**Searching among crystals that contain titanium for a target density**

The search covers 10 crystals that contain titanium, of which one with a density of 5.498 g/cm³, to within 0.200 g/cm³, is required. Each candidate is calculated individually with PBEsol in GPAW.

The following table lists the candidates together with their known mean atomic mass.

```
candidate,structure,mean atomic mass (u)
ZrHfTi2O8,Pmmm,41.1
TiSnO3,cubic perovskite,42.9
HfTi2NiSi4,P4/mmm,55.7
TiNbSi2,Heusler,49.2
Ti2Ta2Cu5Ag,P4mm,88.3
TiVCN,P4/mmm,31.2
TiV3Rh12,Im-3m,89.7
HfTiO4,P6_3,48.4
Ti4Co7Si6,Im-3m,45.4
Ti2V2PdSi3,Pmmm,48.5
```

In earlier results for crystals that contain titanium, the mean atomic mass and the density mostly rise together, those with a higher mean atomic mass having a higher density. This serves as a guide to the choice.

The first candidate is Ti2V2PdSi3, for which the density comes out as 5.961 g/cm³. To lower the result, the search moves to a lower mean atomic mass, selecting Ti4Co7Si6 (45.4 u). The value obtained is 6.279 g/cm³. Contrary to the rule of thumb, the calculation for Ti4Co7Si6 moves the result away from the target, so factors other than the mean atomic mass must play a part. The search continues. Being too high, this value points to a crystal with a lower mean atomic mass. TiSnO3, with 42.9 u, is calculated next and gives 5.989 g/cm³. This result is too high, so a crystal with a lower mean atomic mass is taken next: ZrHfTi2O8, with a mean atomic mass of 41.1 u. It gives 5.949 g/cm³. The result lies above the target. A candidate with a lower mean atomic mass is therefore selected, namely TiVCN, at 31.2 u, and its calculation yields 5.660 g/cm³. Accordingly, this is the crystal that was looked for, and no further candidates need be examined.